For Li2AgSb (Cmcm), the biaxial strain in the (001) plane is sought at which the minimum direct gap equals 0.262 eV within 0.006 eV. The search uses LDA as implemented in FLEUR. The geometries used here are not relaxed with the same method as the properties. They come from an earlier relaxation with PBE. It should be borne in mind that the workflow permits runs at 0, +0.8, +1.6 and +2.4 % alone.

A first calculation at 0 % returns 0.148 eV. The first run was made at one end of the range of settings, and its value came out too low. Only settings on one side of it therefore remain, so +0.8 % was run next, giving 0.185 eV. Fitting a straight line to the last two results puts the target at roughly +2.46 %. The closest setting that can be used is +2.4 %, and it gives 0.262 eV. The result is within tolerance, which concludes the search.